We sought the biaxial strain in the (110) plane at which FeAuPd6 (P4/mmm) had a density of 11.79 g/cm³, within 0.01 g/cm³, and answered the question with MACE-MPA-0 in MACE. No settings other than 0, +0.5, +1 and +1.5 % could be used for the runs.

Starting at +0.5 %, the calculation gave 11.94 g/cm³. Because stretching a crystal usually lowers its density, and the value up to this point was too high, +1.5 % was taken as the next setting. It yielded 11.79 g/cm³. It fell within the tolerance, so the search stopped at this point.